Which of 11 crystals that contain magnesium has a band gap of 4.659 eV, within 0.200 eV? We calculate the band gap with WC in Quantum ESPRESSO 7.5, one candidate at a time. For the structure relaxation, r2SCAN was used, which is not the method behind the values shown here. For every candidate, the mean atomic mass is already known. It is given in the following table.

```
candidate              mean atomic mass (u)
MgZnCd2O4 (P1)                           47
Mg3WO6 (R-3)                             35
MgCdGe (half-Heusler)                    70
Mg2Si2GeO8 (C2/m)                        23
Mg2Cd2Te3Se (Cm)                         92
MgCdSi2As4 (I-4)                         62
MgO (rock salt)                          20
Mg2Cd2HgSe5 (C2)                         87
Mg2Ge2Te3Se3 (Cm)                        81
MgTa2O6 (C2/m)                           54
Mg2ZrHfTi2O10 (Cm)                       36
```

Among crystals that contain magnesium, earlier results suggest that the band gap is mostly smaller when the mean atomic mass is higher. The search makes use of this trend.

For MgZnCd2O4, the first candidate, the calculated band gap is 0.439 eV.

That is too low. Moving to a lower mean atomic mass, we take MgO, whose mean atomic mass is 20 u. Its result is 4.759 eV.

This result meets the tolerance, so this crystal is the one we wanted.